We look for the pressure that brings the lattice parameter c of HfSnO4 (Cmmm) to 3.2168 Å, to within 0.0010 Å, with PBE calculations run in CP2K. Runs can be done only at 0, 2.5, 5 and 7.5 GPa.

The first run, at 0 GPa, gives 3.2342 Å.
The value so far is too high. Since pressure usually shortens the lattice parameters, the next setting is 5 GPa, which gives 3.2172 Å.
This meets the target: at 5 GPa the value is 3.2172 Å.